A crystal of the required effective electron mass among crystals that contain phosphorus

We searched among 13 crystals that contain phosphorus for one with an effective electron mass of 0.080 mₑ, within 0.020 mₑ, calculating the effective electron mass of one candidate at a time with r2SCAN in the unnamed code.

The table below lists the band gap of each candidate, taken from earlier calculations.

| candidate | band gap (eV) |
|---|---|
| Ga2In2SbP3 (Cmm2) | 0.378 |
| Ca4BiPO (I4mm) | 1.439 |
| AlTlAsP (Pmm2) | 0.470 |
| In3AsP2 (P-4m2) | 0.676 |
| ScPSe2S2 (C2) | 1.272 |
| Na4Mg4SbP3 (Cm) | 0.660 |
| ZnCdSn2As2P2 (P1) | 0.532 |
| GeP2H5CI3 (Amm2) | 1.134 |
| AlB3As2P2 (Fmm2) | 0.895 |
| Y3ZnTlP4 (P-43m) | 1.208 |
| ScGaP2O8 (P-4) | 5.716 |
| Al2Ga4P5N (C2) | 1.320 |
| Al2InP3 (P3m1) | 1.591 |

Among crystals that contain phosphorus, earlier results showed that the effective electron mass was mostly larger where the band gap was larger. The search followed this trend. We began with Y3ZnTlP4 and obtained 0.635 mₑ. Being too high, the result led to the choice of Ga2In2SbP3, a crystal with a smaller band gap of 0.378 eV, which yielded 0.069 mₑ. At 0.069 mₑ, the result for Ga2In2SbP3 met the target, and two runs had been needed in all.